## Tuning the mean nearest-neighbour distance of Mg2SeS (P3m1) by pressure

The target is a mean nearest-neighbour distance of 2.46 Å for Mg2SeS (P3m1), with a tolerance of 0.01 Å. The setting varied is pressure, and each point is calculated with BLYP in SIESTA 5.4.2. No settings other than 0, 2, 4 and 6 GPa can be run.

At 0 GPa, the first calculation yields 2.54 Å. The search moves to 4 GPa, because the value is too high and pressure usually brings the atoms closer together. The result there is 2.48 Å. A straight line through the last two runs reaches the target at about 5.3 GPa. The nearest available setting is 6 GPa, which gives 2.45 Å. This meets the target within the tolerance, which ends the search.